The search covered 15 crystals of space group Pmn2_1, and the aim was a shear modulus of 65 GPa, within 3 GPa. The shear modulus was obtained for each candidate in turn with SevenNet-l3i5 in SevenNet 0.13.0. For each candidate, the mean nearest-neighbour distance was available from previous calculations, as the table shows.

```
candidate	mean nearest-neighbour distance (Å)
La2SeSO	2.61
Si2Ge3Sn	2.45
ZrNiSi2	2.47
MnCoB2	1.97
NiPdGe2	2.43
Cu2HgSiO4	1.82
PdPtGe2	2.51
TiTaO4	1.97
TiNbO4	2.00
ZnNiB	2.09
TiSiO4	1.83
ZrNbO4	2.06
SiGe2	2.43
MnCo2WP2	2.27
HfTiN	2.15
```

Among crystals of space group Pmn2_1, a larger mean nearest-neighbour distance had mostly gone with a lower shear modulus in earlier results. The choice of candidates followed this trend.

1. A first calculation, for MnCoB2, gave a shear modulus of 104 GPa.
2. The result exceeded the target, and a candidate with a larger mean nearest-neighbour distance was chosen, MnCo2WP2 at 2.27 Å. This gave 66 GPa.

This result met the target of 65 GPa within the tolerance, so the crystal sought had been identified after two runs.